Runs at different values of the biaxial strain in the (110) plane were performed with PBEsol in GPAW in order to bring the density of HfN (zinc blende) to 10.88 g/cm³, within 0.02 g/cm³. The settings accessible to the calculations are restricted to -1, 0, +1 and +2 %.

A first run at 0 % gives 11.01 g/cm³.

The last value was found to be too high. This points to the side of +1 %, because stretching a crystal usually lowers its density, and a value of 10.89 g/cm³ was obtained with that setting. Since the deviation from 10.88 g/cm³ is within the tolerance, this setting was accepted and the search was terminated after two runs.